# Picking from crystals of space group P3m1 by longitudinal speed of sound

The aim is a crystal with a longitudinal speed of sound of 3.9 km/s, within 0.2 km/s, chosen from 11 crystals of space group P3m1. Candidates are calculated one by one with PET-OMat-S in UPET 0.3.1. Earlier calculations give me the volume per atom for each candidate, as follows.

```
candidate    volume per atom (Å³)
Hf2NbMoN4                  11.379
TiSi3C4                    11.191
Ti2NbVCr2N6                 9.432
MgCdSnS3                   21.299
TiTaCrN3                    9.705
Ni2AuPtSi2                 14.241
Al2InSb3                   32.234
Al3CuPt                    15.744
NiCuPt                     13.000
MgZn2Cd3S6                 23.609
CoSnN2                     13.090
```

Within crystals of space group P3m1, earlier results point to a trend: the volume per atom and the longitudinal speed of sound mostly move in opposite directions. I choose the next candidate with this in mind.

Starting with Ti2NbVCr2N6, I get 8.2 km/s. That is too high, so I turn to a crystal with a larger volume per atom: MgCdSnS3, at 21.299 Å³. It gives 4.8 km/s. A linear estimate from the last two runs gives a volume per atom of about 24.440 Å³. The closest candidate still available is MgZn2Cd3S6, at 23.609 Å³, and it comes out at 4.6 km/s. A straight line through the last two results puts the target at a volume per atom of about 31.694 Å³. Of the crystals left, Al2InSb3 comes nearest, at 32.234 Å³, and it gives 4.0 km/s. The result lies within the tolerance of the target, which makes this the crystal I wanted.